Here is how I searched 11 sheets that contain tin for a minimum direct gap of 2.910 eV, within 0.070 eV. The runs used rev-vdW-DF2 in VASP, one candidate at a time. Here is the mean nearest-neighbour distance of each candidate from earlier calculations.

```
candidate            form  mean nearest-neighbour distance (Å)
Sn2Se3S          3 layers                                2.676
ZrSn2Se3S3   single layer                                2.608
NbSn2BiO6    single layer                                2.076
ZnSnS2           3 layers                                2.441
SnPb2O3      single layer                                2.249
Ge3SnAsS2Cl  single layer                                2.481
GeSn2Se6         2 layers                                2.660
Ge6Sn2Se5S3  single layer                                2.533
PtSnP2Se6        2 layers                                2.303
Ge2Sn2TeSe3      2 layers                                2.710
Sn2SeS           3 layers                                2.684
```

Among sheets that contain tin, a larger mean nearest-neighbour distance mostly goes with a smaller minimum direct gap. That guides the choice here.

1. I started with Sn2Se3S, which gave 0.728 eV.
2. That is too low, so I picked a crystal with a smaller mean nearest-neighbour distance: NbSn2BiO6, at 2.076 Å. It gave 2.863 eV.

That matches 2.910 eV within the tolerance. This is the one. It took two runs.